At which strain along [1-100] under uniaxial stress does the mean nearest-neighbour distance of MgB2 (P6/mmm) reach 2.0158 Å, within 0.0005 Å? Calculations with PET-OMAD-S in UPET answer this. Calculations are available only at the following settings: 0, +1.5, +3 and +4.5 %.

We begin at +4.5 % and obtain 2.0189 Å. The value so far is too high. Since stretching a crystal usually moves its atoms apart, the next setting lies on the side that corrects this, and it is +1.5 %. It gives 2.0120 Å. The last two runs, joined by a straight line, point to roughly +3.2 %. At +3 %, the nearest available setting, the result is 2.0155 Å. The target of 2.0158 Å is thus met within the tolerance, and the search ends.

The following table summarizes the runs just described, listed in the order in which they were made.

```
strain (%)  mean nearest-neighbour distance (Å)
4.5                                      2.0189
1.5                                      2.0120
3                                        2.0155
```